The search asks which of 12 crystals of space group P4/mmm has a formation energy of 0.487 eV/atom, within 0.100 eV/atom. The formation energy is calculated with r2SCAN in the unnamed plane-wave code, one candidate at a time. The known mean atomic masses of the candidates are given in the table that follows.

```
candidate	mean atomic mass (u)
BaSrTa2O6	68.28
TaNbC2	74.47
Ba2HfTiO6	59.70
NiAgIr2	137.75
MgPt2W	149.58
TaAlRu2	102.52
BaLaCo2O6	49.01
MgPb3O4	88.74
Zr3TiN4	47.20
AlRu3Mo2	87.02
TaAlCo2	81.45
Pt4SiGe	146.84
```

Since earlier results for crystals of space group P4/mmm show that those with a higher mean atomic mass mostly also have a higher formation energy, the mean atomic mass served as a guide in choosing the next candidate.

1. The search begins with BaLaCo2O6, and the calculation gives -2.231 eV/atom.
2. Since the value lies below the target, the search moves to a higher mean atomic mass and takes NiAgIr2 (137.75 u), which yields 0.452 eV/atom.

That result matches the target of 0.487 eV/atom, so this crystal is the one that was sought.